Target: a volume per atom of 13.21 Å³ for Si5Ge6Pb (Cm), within 0.60 Å³. Setting varied: share of Ge replaced by C. Method: PBEsol in VASP 6.6.1. The data set covers 0, 33.3, 50, 83.3 and 100 % and no other settings.

First run: at 100 %, 11.41 Å³.

The first run used a setting at one end of the range. Its result was too low. Only settings on one side are left. The next run uses 83.3 % and gives 12.95 Å³.

The target is met within the tolerance. The search ends after two runs.